Among 8 crystals that contain vanadium, one with a formation energy of -0.450 eV/atom (within 0.060 eV/atom) is sought. Candidates are calculated one after the other with PBE in Quantum ESPRESSO.

Earlier calculations provide mean nearest-neighbour distance for all candidates, as summarised below.

```
candidate  structure  mean nearest-neighbour distance (Å)
ZrNb2V2N5       Imm2                                2.107
VInO4           P2/c                                1.847
TiVCu2          Pmm2                                2.595
V5P4Br4           Cm                                2.396
VMoSi4          Cmmm                                2.582
VO2         I4_1/amd                                1.923
VMnO4           Cmmm                                1.908
Zr2V3C2N3       I4mm                                2.069
```

Since earlier results for crystals that contain vanadium show that a higher formation energy is mostly found together with a larger mean nearest-neighbour distance, the candidates were chosen accordingly.

1. For VMnO4, taken as the first candidate, -2.036 eV/atom is obtained.
2. As the result is below the target, V5P4Br4 was chosen next for its larger mean nearest-neighbour distance (2.396 Å). This gives -0.485 eV/atom.

The search therefore stops here, since this is the crystal that was sought.